## Among crystals that contain tungsten, a crystal with the wanted net spin moment per atom

The net spin moment per atom of 15 crystals that contain tungsten is calculated one by one with LAK in VASP 6.6.1 until one comes within 0.02 μB of 1.35 μB. The crystal structures had been relaxed with PBEsol before these calculations.

Earlier calculations give the following density of states near the Fermi level for each of the candidates.

| candidate | structure | DOS within 0.2 eV of the Fermi level (states/eV per atom) |
|---|---|---|
| MnW2Si | Heusler | 0.493 |
| Ba2CoWO6 | Fm-3m | 0.486 |
| HfFe2W | P4/mmm | 0.754 |
| CrW2As2C | Amm2 | 0.400 |
| MnWB8 | P2/m | 0.098 |
| CrWCN | I-4m2 | 0.419 |
| VWCN | I-4m2 | 0.644 |
| CoNiW2 | P4/mmm | 0.746 |
| Mn3W3B4 | Amm2 | 0.294 |
| Al5CoW2 | P4/mmm | 0.261 |
| Ba2FeWO6 | Fm-3m | 0.191 |
| RuWO5 | I4mm | 0.354 |
| CrW2CO2 | Amm2 | 0.440 |
| NbCo4W | F-43m | 0.786 |
| VWO5 | Amm2 | 0.175 |

In earlier results for crystals that contain tungsten, a larger net spin moment per atom is mostly found together with a higher density of states near the Fermi level. This helps in picking the next candidate. Al5CoW2 is calculated first. Its net spin moment per atom is 0.25 μB. This is below the target, and NbCo4W is chosen next for its higher density of states near the Fermi level of 0.786 states/eV per atom. It yields 1.34 μB. The crystal therefore meets the condition, and no further candidates need to be checked.